Using Quantum ESPRESSO 7.5 with PBEsol, runs for Cu2GeSe3 (Imm2) at different values of biaxial strain in the (001) plane are made until the mean nearest-neighbour distance comes within 0.0004 Å of 2.3674 Å. We can run at -0.5, 0, +0.5 and +1 %, with nothing in between.

The search starts at 0 %, which gives 2.3700 Å. With the value too high and the fact that stretching a crystal usually moves its atoms apart, -0.5 % is the next setting to run. It yields 2.3673 Å. This meets the tolerance. Search finished. An exact 2.3674 Å would lie at roughly -0.481 %, by interpolation between the runs.